Goal: a density of states near the Fermi level of 1.498 states/eV per atom, within 0.040 states/eV per atom, among 13 crystals that contain copper. Candidates are run singly with LDA in ABINIT. Structural relaxation was done separately, with r2SCAN, before these runs. Each candidate's mean atomic mass is known in advance:

| candidate | mean atomic mass (u) |
|---|---|
| Al3Cu2 (P-3m1) | 42 |
| TiCu6W (Pmm2) | 77 |
| TaCu (R-3m) | 122 |
| Cu2Pt3 (P-3m1) | 142 |
| CuO (rock salt) | 40 |
| CuSn (NiAs type) | 91 |
| Ta3Cu2 (P-3m1) | 134 |
| TiTaCu6 (Pmm2) | 76 |
| CuPt (NiAs type) | 129 |
| Mg3Cu3As4 (P-43m) | 56 |
| ZnCuO2 (P3m1) | 40 |
| ZnCuTe2 (P3m1) | 96 |
| TaCu (P4/nmm) | 122 |

For crystals that contain copper, earlier results link a higher mean atomic mass to a higher density of states near the Fermi level in most cases. This trend guides which candidate comes next.

First run: TaCu (P4/nmm), giving 0.928 states/eV per atom.

The value is too low. Ta3Cu2, whose mean atomic mass is higher at 134 u, gives 0.709 states/eV per atom.

For Ta3Cu2, the result departs from the target despite its mean atomic mass. The search goes on. Cu2Pt3 follows, chosen for its higher mean atomic mass of 142 u. Result: 1.476 states/eV per atom.

This is close enough to 1.498 states/eV per atom. The crystal sought has been found after three runs.